### Searching crystals that contain titanium for a chosen density

Using LDA in GPAW, we calculate the density of 14 crystals that contain titanium one at a time until one reaches 8.69 g/cm³, within 0.08 g/cm³.

For each candidate, the table gives the known mean atomic mass.

```
candidate           mean atomic mass (u)
Ti4TaAl9Mo2 (Pmmm)                  50.4
TiMoN2 (P-6m2)                      43.0
TiNb2C3 (Immm)                      45.0
Ba4TiSnO8 (C2/m)                    60.3
CaTi2PbO6 (P4/mmm)                  43.9
BaSrTi2O6 (Fm-3m)                   41.7
Ti3Ga3In2 (P-6m2)                   72.8
Mg2HfTiO6 (R3)                      37.1
HfTiGe2 (P4/mmm)                    92.9
BaTiO3 (Amm2)                       46.6
KTi2BiO6 (Fm-3m)                    44.0
Zr2TiN3 (I4/mmm)                    45.4
TiFe (CsCl type)                    51.9
Sc2TiSiO7 (Cm)                      25.3
```

Earlier results for crystals that contain titanium show that those with a higher mean atomic mass mostly have a higher density. We use this to guide the choice.

The first candidate is BaTiO3. It gives 6.25 g/cm³. Since the value lies below the target, we move to a higher mean atomic mass and take Ti3Ga3In2, at 72.8 u. It yields 7.09 g/cm³. That is too low, so we turn to a crystal with a higher mean atomic mass: HfTiGe2, with 92.9 u. It gives 8.69 g/cm³. So this is the crystal we want. The search takes three runs in total.